The biaxial strain in its plane at which MoS2 (single layer) has a maximum zone-centre phonon frequency without LO shift of 465.96 cm⁻¹ (tolerance 1.00 cm⁻¹) is determined from a series of PBEsol calculations with GPAW. Calculations are available only at 0, +1, +2 and +4 %.

An initial calculation at 0 % gives 472.41 cm⁻¹. Run 1 was placed at a boundary setting and returned a value above the target. All remaining candidates lie on one side of it. The next run, at +2 %, returned 462.96 cm⁻¹.

By a linear estimate from the two latest runs, the target lies at about +1.4 %. The run is made at +1 %, the nearest possible setting, and gives 467.92 cm⁻¹. Between the adjacent settings +1 % and +2 % the result passes the target 465.96 cm⁻¹, but neither value is within the tolerance. The nearest result belongs to +1 % and is 467.92 cm⁻¹. Interpolating linearly, the target would be reached at about +1.4 %.